Out of 14 crystals of space group R3m that contain selenium, the goal is one with a Debye temperature of 162.4 K, within 6.0 K. Candidates are calculated one after another with PBEsol in Quantum ESPRESSO.

The mean atomic mass of each candidate, known in advance, is listed here.

| candidate | mean atomic mass (u) |
|---|---|
| ZnHgSe2 | 106.0 |
| AlHgAsSe | 95.4 |
| Zn2CdHgSe4 | 95.0 |
| NbCu3Te3Se | 93.2 |
| CsKPt4Se6 | 118.8 |
| HgCdSe2 | 117.7 |
| NbAu3Te3Se | 143.2 |
| BeCdSeS | 58.1 |
| GeSnSeS | 75.6 |
| MgZnSeS | 50.2 |
| ZnCdSeS | 72.2 |
| Cd4Te2SeS | 102.0 |
| Tl3BiSe3 | 151.3 |
| ZnBeTeSe | 70.2 |

A rule of thumb from earlier work on crystals of space group R3m that contain selenium: where the mean atomic mass is higher, the Debye temperature is mostly lower. This guides the choice here. For GeSnSeS, the first one tried, the Debye temperature is 273.4 K. The result is above the target, so I moved to a crystal with a higher mean atomic mass, namely CsKPt4Se6 (118.8 u). That gives 150.6 K. A linear estimate from the last two results suggests a mean atomic mass of about 114.6 u. Among those left, HgCdSe2 is closest with 117.7 u. Its result is 160.8 K. So this crystal is the one, found after three runs.